Share of Hg replaced by Cd required for a target lattice parameter a in HgTe (wurtzite)

The target is a lattice parameter a of 4.6347 Å for HgTe (wurtzite), within 0.0006 Å, and the setting to be found is the share of Hg replaced by Cd. All runs use r2SCAN in VASP. The available settings are limited to 0, 16.7, 66.7, 83.3 and 100 %, and no runs are possible between or beyond them.

Starting at 83.3 %, the calculation gives 4.6331 Å. The value is too low, and a single run does not indicate the direction. A second run at 100 % therefore follows, and it gives 4.6317 Å. The straight line through the last two points crosses the target at about 64 %. Running at 66.7 %, the closest available setting, gives 4.6346 Å. That is within the accepted range of the target, so the search finishes here.